To find the pressure at which the lattice parameter a of MoTe2O9 (P-3m1) is 5.2713 Å, within 0.0060 Å, I ran a series of calculations with PBE in VASP 6.6.1. Runs are possible only at 0, 5, 10 and 15 GPa, so that is the set of settings to choose from.

I started at 5 GPa and got 5.3447 Å. The value so far was too high, and since pressure usually shortens the lattice parameters, the next setting had to lie on the side that corrects this. I chose 15 GPa, which gave 5.2677 Å. Since this lies within the tolerance, the search was complete after two runs.